Which of 10 niobium vacancies in crystals that contain nitrogen has a defect formation energy of 3.503 eV, within 0.060 eV? We calculate the defect formation energy for one candidate at a time with r2SCAN in VASP.

Below is the outward shift of the neighbours for each candidate. These values come from earlier calculations.

\begin{tabular}{lrrr}
\hline
candidate & crystal structure & defect & mean outward shift of neighbours (Å) \\
\hline
Hf2NbCN2 & P3m1 & Nb vacancy, cell of 23 atoms & 0.08 \\
Nb3CN2 & P-6m2 & Nb vacancy (next to 6 N), cell of 23 atoms & 0.11 \\
TaNb3N4 & Cm & Nb vacancy (site 2 of 3), cell of 23 atoms & 0.13 \\
TaNb7N8 & Fmm2 & Nb vacancy (site 1 of 4), cell of 31 atoms & 0.10 \\
TaNbN2 & P-3m1 & Nb vacancy, cell of 35 atoms & 0.06 \\
TaNbCN & R3m & Nb vacancy, cell of 27 atoms & 0.06 \\
HfNbCN & R3m & Nb vacancy, cell of 27 atoms & 0.08 \\
HfTaNb2N4 & P3m1 & Nb vacancy (site 2 of 2), cell of 31 atoms & 0.06 \\
Nb3MoCN2 & I4mm & Nb vacancy (5-fold site), cell of 34 atoms & 0.05 \\
Nb7MoN8 & Pmm2 & Nb vacancy (site 5 of 5), cell of 31 atoms & 0.04 \\
\hline
\end{tabular}

The search relies on a rule for niobium vacancies in crystals that contain nitrogen. From earlier results, those with a larger outward shift of the neighbours mostly show a higher defect formation energy.

Candidate 1 is the Nb vacancy in HfTaNb2N4, with a result of 2.793 eV.

Below the target, so we move to a larger outward shift of the neighbours. The Nb vacancy in Hf2NbCN2 has 0.08 Å and gives 2.450 eV.

The result for the Nb vacancy in Hf2NbCN2 moved away from the target, against the rule of thumb. So outward shift of the neighbours is not all that counts. The search goes on. To raise the value, the Nb vacancy in TaNb3N4 (outward shift of the neighbours 0.13 Å, so larger) is tried: 3.512 eV.

This crystal meets the target of 3.503 eV. The search ends here.